### Reaching a set in-plane stress in KNiF3 (cubic perovskite) by varying the biaxial strain in the (001) plane

Which biaxial strain in the (001) plane puts the in-plane stress of KNiF3 (cubic perovskite) at −3.9 GPa, within 0.6 GPa? Calculations with PBE in the unnamed plane-wave code settle it. Runs are only available at -3, -1.5, +1.5 and +3 %.

First run at +1.5 %, result 2.1 GPa. So far the result is too high. Because more stretching needs more tensile stress, the setting moves to −1.5 %, which gives −2.5 GPa. The last two runs, joined by a straight line, put the target near −2.4 %. The closest available, −3 %, gives −5.5 GPa. Neither −3 % nor −1.5 % gets within the tolerance of the target, although −3.9 GPa lies between their results and no setting exists between them. −1.5 % is closest with −2.5 GPa, and interpolating between the two gives about −2.2 %.